Finding the strain along [0001] under uniaxial stress at which Ge2Sb2Te5 (P-3m1) reaches the wanted volume per atom

We look for the strain along [0001] under uniaxial stress at which Ge2Sb2Te5 (P-3m1) has a volume per atom of 32.320 Å³, within 0.020 Å³. All runs use rVV10 in the unnamed plane-wave code. Runs are possible only at -0.75, 0, +0.75 and +1.5 %.

At 0 %, the first run gives 32.070 Å³. So far the result is too low, and stretching a crystal usually gives it more volume. The search therefore moves to +1.5 %, giving 32.317 Å³. The run at +1.5 % gives 32.317 Å³, which meets the target. The search ends after two runs.